Crystals of space group C222 screened by band gap

Among 10 crystals of space group C222, a crystal with a band gap of 5.160 eV, within 0.200 eV, was sought. Candidates were calculated one after another with PBE in Quantum ESPRESSO. Before these calculations, all structures had been relaxed using PBEsol.

Each candidate was listed with its mean atomic mass, which was known beforehand.

```
candidate   mean atomic mass (u)
Ti3VSi8                     34.9
AuPdBi8                    197.5
Hf2GeO6                     58.4
HfSi2O6                     36.7
In8AuPd                    122.2
Hf2CO6                      51.7
ZrSi2O6                     27.0
HfV3Si4Ge4                  61.2
AgAuPb8                    196.2
ZrHfTi2O8                   41.1
```

For crystals of space group C222, earlier results showed that the band gap was mostly smaller where the mean atomic mass was higher. The search made use of this.

1. AuPdBi8 was calculated first and gave 0.000 eV.
2. This was too low, so a crystal with a lower mean atomic mass came next: Hf2CO6, with 51.7 u. It gave 4.435 eV.
3. The linear estimate from the last two results pointed to a mean atomic mass of about 27.9 u, and ZrSi2O6, whose mean atomic mass was 27.0 u, came closest of the remaining crystals. It gave 5.114 eV.

This crystal met the tolerance, and the search stopped after three runs.